This search looks for the strain along [100] under uniaxial stress that gives VW3S8 (Pmm2) a volume per atom of 17.23 Å³ ± 0.02 Å³. The runs are made with PBE+D3(BJ) in VASP. Results can be obtained at -1.6, -0.8, 0, +0.8 and +1.6 % only.

A first calculation at 0 % yields 17.10 Å³. So far the value is too low. It is known that stretching a crystal usually gives it more volume. This points to +0.8 % as the next setting. The result is 17.19 Å³. The direction was right, but the step was too small. The next run is at +1.6 % and gives 17.28 Å³. The search ends without a match. Between the neighbouring settings +0.8 % and +1.6 %, the results bracket 17.23 Å³. Neither is close enough. The best is +0.8 %, with 17.19 Å³. A straight line puts the target at about +1.16 %.